We have 12 crystals that contain indium, and we want to find one with a volume per atom of 18.052 Å³, within 0.400 Å³. The volume per atom is calculated with r2SCAN-L in VASP, one candidate at a time.

To guide the search, we can use the mean atomic mass, which is known for all candidates. Here it is:

```
candidate	mean atomic mass (u)
Ga7In (I4/mmm)	75.36
In2CuAsSe2 (I-4m2)	87.67
GaIn4B3Sb8 (P3m1)	95.97
In4C3 (R-3m)	70.76
InAg2 (Cmcm)	110.19
Ti3In (Cu3Au type)	64.61
GaInAg2TeSe3 (P1)	95.60
In2Ru (P4/mmm)	110.24
InTe (rock salt)	121.21
AlGaInAs3 (I4mm)	72.72
Y3Mg2In (P-3m1)	71.69
AlGaInSb3 (I4mm)	96.13
```

Earlier results for crystals that contain indium show that those with a higher mean atomic mass mostly have a larger volume per atom as well. We can use this to guide our choice among the candidates. We start with GaIn4B3Sb8, whose volume per atom comes out as 27.729 Å³. Since the value exceeds the target, the next candidate should have a lower mean atomic mass. The calculation for Ti3In, whose mean atomic mass is 64.61 u, gives 17.955 Å³. Because this result is within the tolerance, this crystal is the one we were looking for.